I wanted to find the biaxial strain in the (0001) plane at which LiNbO3 (R-3c) has a band gap of 3.28 eV (tolerance 0.01 eV), so I ran VASP with mBJ at several settings. All structures had been relaxed with LDA first, and I used them as they were. Any run I do has to be at one of -3, -1.5, 0, +1.5 and +3 %, as no other settings are possible.

The first calculation was at 0 %. It came out at 3.41 eV.

The value was above the target. Since a single run doesn't show the direction, I made a second one at +1.5 %, which gave 3.35 eV.

The last two runs, joined by a straight line, point to about +3.3 %. I went with +3 %, the closest I could do, which gave 3.28 eV.

That falls within the tolerance, so I did not need further runs. It took three runs in all.